## A target mean nearest-neighbour distance among crystals that contain barium

The question is which of 12 crystals that contain barium has a mean nearest-neighbour distance of 2.6290 Å, within 0.0300 Å. We calculate the mean nearest-neighbour distance one candidate at a time, with PET-MAD-S 1.6 in UPET.

The table below lists the known mean atomic mass of each candidate.

| candidate | structure | mean atomic mass (u) |
|---|---|---|
| Ba2LaNbO6 | Fm-3m | 60.25 |
| BaCd2P2 | P-3m1 | 84.82 |
| Ba2CaTeO6 | I4/m | 53.83 |
| Ba3Sc2S6 | I4/mmm | 63.11 |
| Ba2Tl2CuO6 | I4/mmm | 76.63 |
| BaSrZn2N2F2 | P2_1/m | 52.72 |
| Ba2ScTaO6 | Amm2 | 59.66 |
| BaGa2As2 | P2_1/c | 85.32 |
| BaSnO3 | cubic perovskite | 60.81 |
| Ba2IBrF2 | P4mm | 86.58 |
| Ba2SiO4 | Pnma | 52.39 |
| BaCaZrHfO6 | Pmmm | 54.31 |

Earlier results for crystals that contain barium show that those with a higher mean atomic mass mostly have a larger mean nearest-neighbour distance, and this guides the choice.

1. We start with BaCd2P2, which gives 2.7858 Å.
2. Since the value is too high, we pick a candidate with a lower mean atomic mass. That is Ba3Sc2S6, at 63.11 u, which yields 2.6474 Å.

That matches the target of 2.6290 Å, so this crystal is the one sought.